It is asked at which biaxial strain in the (10-10) plane the minimum direct gap of InGaZnO4 (R3m) reaches 1.26 eV, within 0.01 eV. The question is answered by calculations with PBEsol+D3 in SIESTA. Relaxation of the crystal structures had been carried out with HSE06 before the present calculations were made. The settings open to calculation are restricted to 0, +0.5, +1 and +1.5 %.

A first calculation is made at 0 %, giving 1.31 eV.
A value that is too high was obtained in the first run, which used the end point of the range of settings. The remaining settings all lie on one side of it, and +1 % is taken next. It gives 1.22 eV.
A linear estimate from the last two runs places the target at about +0.56 %. The run is therefore made at +0.5 %, the nearest available setting, and yields 1.26 eV.
The tolerance is thereby met, and no further runs are needed.